# Finding the share of Si replaced by W that gives SiO2 (rutile) a chosen lattice parameter a

For SiO2 (rutile), a lattice parameter a of 4.584 Å is targeted, with a tolerance of 0.040 Å. The share of Si replaced by W is varied, and each setting is calculated with PBEsol in VASP 6.6.1. Each calculation must use one of the settings 0, 25, 50, 75 and 100 %. Settings outside this list are not available.

The search begins at 50 %, which gives 4.331 Å.

The value falls short of the target. A second setting, 25 %, is tried to see how the result responds. It gives 4.295 Å.

The search must go the other way. The run at 75 % gives 4.576 Å.

With this result, the target of 4.584 Å is met within the tolerance. The search is complete.

The table that follows records each run in the sequence in which it was performed.

| share replaced (%) | a (Å) |
|---|---|
| 50 | 4.331 |
| 25 | 4.295 |
| 75 | 4.576 |